## Finding a target effective hole mass among crystals of space group Cm

The question is which of 15 crystals of space group Cm has an effective hole mass of 0.35 mₑ, within 0.05 mₑ. We calculate the effective hole mass one candidate at a time with PBEsol in GPAW. For each candidate, the band gap from earlier calculations is listed below.

```
candidate	band gap (eV)
Zn3Cd3TeSe3S2	0.78
Cs4Si2AsP3	1.16
ZnCd3SeS3	0.95
Al3InSn2O8	1.24
ZrSnPb2O6	2.48
Al5InN6	2.46
Ba4Y2ScGaSe10	1.03
Ga4In2As3P3	0.60
MnHgTe2	0.36
ZnCd3S4	1.19
YScC3N6	2.01
Mg2CdHgTe4	1.01
AlGa4SbAs4	0.37
Zn3In2GeO8	0.81
K2Ge2I3Br3	0.58
```

Earlier results for crystals of space group Cm show that a larger band gap mostly goes with a larger effective hole mass. We use that to guide the choice. We start with Al5InN6. Its effective hole mass is 0.88 mₑ. Above target, so on to YScC3N6, where the band gap is smaller (2.01 eV). It gives 1.28 mₑ. That went the wrong way. YScC3N6 does not follow the rule of thumb, which tells us band gap is not all that counts. On with the search. Since the value is too high, we try ZnCd3S4, which has a smaller band gap of 1.19 eV. Result: 0.34 mₑ. This is the crystal we were looking for, so the search stops after three runs.